At what biaxial strain in the (001) plane is the density of Ta3Si3C5 (Cm) equal to 9.750 g/cm³, within 0.020 g/cm³? PBEsol calculations in VASP 6.6.1 give the answer. Runs are possible only at the following settings: 0, +1, +2 and +3 %.

The first run, at 0 %, gives 9.890 g/cm³.

+1 % comes next, because stretching a crystal usually lowers its density and the value so far is too high. It gives 9.746 g/cm³.

This is within the tolerance of the target, so the search ends.